Among films that contain tungsten: which crystal has the surface energy we need

Our candidates are 14 films that contain tungsten. The goal is a surface energy of 4.170 J/m², within 0.100 J/m². Each calculation uses LDA in VASP and covers one crystal. Earlier calculations give the mean nearest-neighbour distance of each candidate. Here they are.

| candidate | crystal structure | film | mean nearest-neighbour distance (Å) |
|---|---|---|---|
| AgW2(001) | Fmmm | 6.9 Å | 2.6714 |
| NbWO4(100) | Cmmm | 3.5 Å | 1.9367 |
| WMoN2(100) | Pnnm | 7.3 Å | 2.0898 |
| W2MoSi5Ge(010) | Fmm2 | 20.4 Å | 2.5498 |
| TaWN2(11-20) | P3m1 | 9.0 Å | 1.9905 |
| TaW5(100) | P2/m | 8.2 Å | 2.5800 |
| TiTaW2(010) | Cmm2 | 4.5 Å | 2.6037 |
| W2MoSi6(001) | C222 | 13.1 Å | 2.4938 |
| RuWN2(11-20) | P3m1 | 5.6 Å | 1.9540 |
| WP2(010) | Cmc2_1 | 22.2 Å | 2.2638 |
| W3Mo(010) | Cmmm | 4.4 Å | 2.5738 |
| VWO4(010) | Cmmm | 6.7 Å | 1.8736 |
| TaWMo(100) | Fmm2 | 6.3 Å | 2.5745 |
| WMoSi4(100) | C2/m | 15.6 Å | 2.5491 |

To choose, we use what earlier results show for films that contain tungsten. Those with a larger mean nearest-neighbour distance mostly have a higher surface energy as well.

Our first calculation is for NbWO4(100). It gives 1.718 J/m². Too low. The next candidate should have a larger mean nearest-neighbour distance. We choose AgW2(001), whose mean nearest-neighbour distance is 2.6714 Å, and get 4.118 J/m². This is the crystal we were looking for.